### A target maximum atomic spin moment among crystals of space group I4/mmm

Target: a maximum atomic spin moment of 1.847 μB, within 0.100 μB, among 8 crystals of space group I4/mmm. Candidates are computed one by one using r2SCAN in the unnamed plane-wave code. All crystal structures had been relaxed with PBE before these calculations.

From earlier calculations, the candidates have the following densities of states near the Fermi level:

```
candidate  DOS within 0.2 eV of the Fermi level (states/eV per atom)
Fe2Ni                                                           0.69
Ni2Pt                                                           1.20
SmHfSi                                                          1.68
PrPd2Sb2                                                        1.00
PrNi2Sb2                                                        1.35
La2NiS4                                                         0.59
LaMnBiAs                                                        1.03
TiAl2Ni                                                         0.64
```

The choice is guided by earlier results for crystals of space group I4/mmm: where the density of states near the Fermi level is higher, the maximum atomic spin moment is mostly larger. We start with SmHfSi, which gives 5.671 μB. Above the target, hence Fe2Ni next, whose density of states near the Fermi level of 0.69 states/eV per atom is lower. Result: 2.899 μB. Too high. Next is La2NiS4, with the lower density of states near the Fermi level of 0.59 states/eV per atom, giving 0.886 μB. The last two results, joined by a straight line, suggest a density of states near the Fermi level of roughly 0.64 states/eV per atom. The remaining candidate nearest to it, TiAl2Ni at 0.64 states/eV per atom, yields 1.198 μB. No untried candidate has a density of states near the Fermi level between 0.64 states/eV per atom and 0.69 states/eV per atom, the range indicated by the results and the search rule. The search therefore ends after four runs without a match, with TiAl2Ni closest at 1.198 μB.